# Which of the crystals of space group Imm2 that contain oxygen has the wanted bulk modulus

Among 10 crystals of space group Imm2 that contain oxygen, we look for one with a bulk modulus of 149 GPa ± 3 GPa. Candidates are calculated one by one with MACE-MPA-0 in MACE 0.3.16. The formation energy of each candidate is known from earlier calculations and listed below.

| candidate | formation energy (eV/atom) |
|---|---|
| Zn3CdSn2O8 | −1.61 |
| Mg2ZnHgO4 | −1.75 |
| Ta2AlRhO8 | −2.57 |
| Mg2ZnCdO4 | −1.99 |
| AgAu3Bi4O8 | −0.87 |
| ZnAl2In2CdO8 | −2.10 |
| Zn4CdO5 | −1.47 |
| CaZn6O7 | −1.75 |
| Hf2Ti4TaNbO16 | −3.21 |
| Mg3CdSn2O8 | −2.19 |

In earlier results for crystals of space group Imm2 that contain oxygen, formation energies and bulk moduli mostly move in opposite directions. A higher formation energy thus suggests a lower bulk modulus.

1. The first candidate is Ta2AlRhO8. Its bulk modulus comes out as 196 GPa.
2. Too high, so next a crystal with a higher formation energy: Mg2ZnHgO4, at −1.75 eV/atom. It gives 122 GPa.
3. By a straight line through the last two points, the target lies near a formation energy of −2.05 eV/atom. ZnAl2In2CdO8, with −2.10 eV/atom, comes closest and gives 148 GPa.

This crystal meets the target 149 GPa, and the search ends.